## The ionisation energy of films with (100) faces that contain germanium: finding a suitable crystal

In this exercise, the ionisation energy of 12 films with (100) faces that contain germanium is calculated candidate by candidate with r2SCAN in VASP, until one is found at 4.34 eV within 0.20 eV. It should be mentioned that the crystal structures had been relaxed with PBEsol before these values were calculated. Earlier work has established the band gap of all candidates. The values are as follows.

```
candidate,crystal structure,film,band gap (eV)
GeO2(100),P4_32_12,10.0 Å,3.7
Zn2GeSn2O8(100),C2/m,5.2 Å,2.7
TiGeO4(100),Pmn2_1,8.7 Å,2.7
MgGeN2(100),Pna2_1,13.7 Å,1.8
SiGe(100),Iba2,"10.2 Å, H-capped",0.3
GeSnO4(100),P-42_1m,9.2 Å,2.2
Sc2GeTe4(100),I-4m2,14.6 Å,0.6
Si3GeC2(100),Imm2,8.0 Å,0.4
SiGeSn(100),Imm2,"6.2 Å, H-capped",1.5
SiGeN2O(100),P2_1,9.6 Å,3.5
K3AuGe4(100),Pmmn,16.4 Å,0.4
Sc2GeS4(100),I-4m2,7.8 Å,0.8
```

Since earlier results for films with (100) faces that contain germanium show that a larger band gap mostly accompanies a higher ionisation energy, we let the band gap guide the choice. The first candidate is SiGeN2O(100). Its ionisation energy comes out as 7.03 eV. The result exceeds the target. We therefore turn to SiGeSn(100), whose band gap is smaller at 1.5 eV, and obtain 4.76 eV. The last two results suggest, on a straight line, a band gap of about 1.1 eV. We therefore calculate Sc2GeS4(100), whose band gap of 0.8 eV is the closest remaining, and obtain 4.72 eV. Too high a value calls for a smaller band gap. The next candidate is Si3GeC2(100), at 0.4 eV, and it yields 5.37 eV. Contrary to the guide, the value for Si3GeC2(100) departs from the target. The band gap does not account for everything, and the search is continued. Since the value is too high, the next candidate should have a smaller band gap. We choose SiGe(100) (0.3 eV), which gives 4.25 eV. The value is within the tolerance of the target, and this crystal is the one sought.